This search covers 8 crystals that contain magnesium. The goal is a formation energy of -0.904 eV/atom, within 0.060 eV/atom. Each candidate is calculated in turn with PBE in VASP. The table below lists the mean nearest-neighbour distance of each candidate. These values come from earlier calculations.

```
candidate            mean nearest-neighbour distance (Å)
Mg2ZrTiO6 (P4/mmm)                                  2.12
MgTiB4 (Immm)                                       1.98
Mg3TeO2 (P-3m1)                                     2.36
Sr2MgReS6 (I4/m)                                    2.52
Mg10GaTl (C2)                                       3.09
Na2MgSn (P6_3/mmc)                                  3.13
Mg2SnSe3 (P-3m1)                                    2.82
Ca4Mg3Ge4Pb (P-43m)                                 2.95
```

Candidates are chosen with one trend in mind. In earlier results for crystals that contain magnesium, those with a larger mean nearest-neighbour distance mostly show a higher formation energy. Candidate one is Na2MgSn. Its calculated formation energy is -0.211 eV/atom. The value is too high. The next crystal, Mg2SnSe3, has a smaller mean nearest-neighbour distance of 2.82 Å. The result is -0.933 eV/atom. This crystal is the one that was searched for.